Searching crystals that contain bromine for a target elastic constant C33

We are looking for a crystal among 11 crystals that contain bromine whose elastic constant C33 is 61.92 GPa, give or take 3.00 GPa. Each candidate is calculated separately with PET-MAD-S 1.6 in UPET.

The table below lists the volume per atom of each candidate, taken from earlier calculations.

| candidate | volume per atom (Å³) |
|---|---|
| RbIBr2 (P4/mmm) | 57.127 |
| Na4PBr2N (P3m1) | 22.698 |
| CsBr2Cl (P4/mmm) | 48.018 |
| La2BrNF2 (P-6m2) | 21.033 |
| K3Na2Br5 (I4/mmm) | 32.372 |
| NaAgBr2 (P4/mmm) | 25.075 |
| Mg2PBr (P3m1) | 22.866 |
| CsRbBr2 (R-3m) | 45.154 |
| Rb4PBr (P-6m2) | 37.658 |
| NaAgBrCl (R3m) | 23.569 |
| Ga2SbBr (R-3m) | 25.506 |

For crystals that contain bromine, earlier results suggest that the volume per atom and the elastic constant C33 move in opposite directions: a larger volume per atom mostly means a lower elastic constant C33. The choice of candidate follows this rule. The first candidate is La2BrNF2, and its elastic constant C33 comes out as 99.32 GPa. To bring the result down, we choose Rb4PBr, whose volume per atom of 37.658 Å³ is larger. Its result is 16.22 GPa. From a straight line through the last two results, the target should sit at a volume per atom of about 28.515 Å³. Ga2SbBr, with 25.506 Å³, is the nearest remaining candidate and gives 54.12 GPa. The last two results give a linear estimate of about 23.005 Å³ for the volume per atom. Of the crystals still left, Mg2PBr is closest at 22.866 Å³. Its result is 104.35 GPa. A linear estimate from the last two results points to a volume per atom of roughly 25.096 Å³. The closest candidate left is NaAgBr2, at 25.075 Å³, which gives 63.15 GPa. This crystal meets the target of 61.92 GPa within the tolerance, so we stop after five runs.